# Debye temperature of crystals that contain indium and selection of a candidate

Among 14 crystals that contain indium, a crystal with a Debye temperature of 548 K ± 7 K is sought. Candidates are calculated one after another using UPET at the PET-MAD-S 1.6 level. For guidance, the mean atomic mass of every candidate, known in advance, is tabulated below.

```
candidate    structure  mean atomic mass (u)
MgIn4CuS8        F-43m                 57.40
LiIn3Sb2Te2      P-4m2                106.27
GaInAsN            R3m                 68.37
Al2In4As5N          Cm                 75.16
GaInSbAs           R3m                 95.31
In2SbP           P-4m2                 95.59
TaVIn2O8          Amm2                 49.13
Al5In2Sb6As         Cm                 83.57
In6AsP5           P3m1                 76.56
GaIn6Sb7           R3m                115.07
GaIn3SbP3          R3m                 78.61
Sr2VInO6        P4/mmm                 43.70
In2AsP            P3m1                 83.88
Al5In3Sb8         P3m1                 90.84
```

Earlier results for crystals that contain indium show that those with a higher mean atomic mass mostly have a lower Debye temperature. This is used to guide the choice of candidates. GaInSbAs was calculated first and yielded 243 K. To bring the value up, the next pick had a lower mean atomic mass. It was TaVIn2O8, whose mean atomic mass was 49.13 u, and the result was 366 K. As the last result is too low, Sr2VInO6, with a lower mean atomic mass (43.70 u), was calculated next and gave 553 K. The value falls within the tolerance, so the search was stopped at this crystal.